### Finding the biaxial strain in the (001) plane that gives Na3IO (Pm-3m) a desired minimum direct gap

At which biaxial strain in the (001) plane does the minimum direct gap of Na3IO (Pm-3m) come to 2.61 eV, within 0.01 eV? We settle this by calculations with r2SCAN in Quantum ESPRESSO 7.5. The crystal structures had been relaxed beforehand with PBE. Calculations are available only at the following settings: -2.4, -1.2, 0, +1.2 and +2.4 %.

A first calculation at +1.2 % yields 2.48 eV. The value is too low, and the direction to move is not yet known, so a second run follows at 0 %. It yields 2.55 eV.

The last two runs, joined by a straight line, suggest about -1.0 %. We therefore try -1.2 %, the nearest available setting, which gives 2.61 eV. Since this agrees with 2.61 eV within the tolerance, the search is complete after three runs.

For reference, all of the runs discussed so far are collected in the following table in the order in which they were made.

```
strain (%)	minimum direct gap (eV)
1.2	2.48
0	2.55
-1.2	2.61
```